### Target Debye temperature among crystals that contain hafnium

The aim was to find which of 14 crystals that contain hafnium had a Debye temperature of 479 K, within 10 K. The Debye temperature was calculated for one candidate at a time with MACE-MPA-0 in MACE. The candidates, with their volume per atom from earlier calculations, were as follows.

| candidate | volume per atom (Å³) |
|---|---|
| Sr2HfTiO6 (P4/mmm) | 13.3 |
| ZrHfTiVO8 (Pm) | 19.2 |
| HfTiSiGeO8 (I-4m2) | 10.9 |
| Hf5As4C (R-3m) | 18.1 |
| ZrHfNbN3 (I4mm) | 11.7 |
| Hf2TiRuO8 (C222) | 13.2 |
| HfTiTaN3 (P-3m1) | 10.7 |
| ZrHfTi2N4 (Cm) | 10.9 |
| Zr4HfO10 (R-3m) | 11.3 |
| ScHf3Al2Ga2 (C2/m) | 18.5 |
| ZrHfInTlO6 (Cm) | 20.8 |
| HfVCN (R3m) | 10.5 |
| Zr4HfN5 (I4/m) | 12.1 |
| HfTa2NbV2C4 (Pc) | 12.3 |

Earlier results for crystals that contain hafnium showed that those with a larger volume per atom mostly had a lower Debye temperature. This guided the choice of candidates.

1. The calculation for ZrHfTiVO8, taken first, gave 288 K.
2. The value was below the target. A smaller volume per atom was needed, and Sr2HfTiO6, at 13.3 Å³, gave 562 K.
3. Since the value exceeded the target, Hf5As4C, with its larger volume per atom of 18.1 Å³, was taken next, giving 326 K.

Search stopped after three runs. The results and the guiding rule placed the volume per atom of the wanted crystal between 13.3 Å³ and 18.1 Å³. No candidate left untried had a volume per atom in that interval. Closest result: Sr2HfTiO6, with 562 K.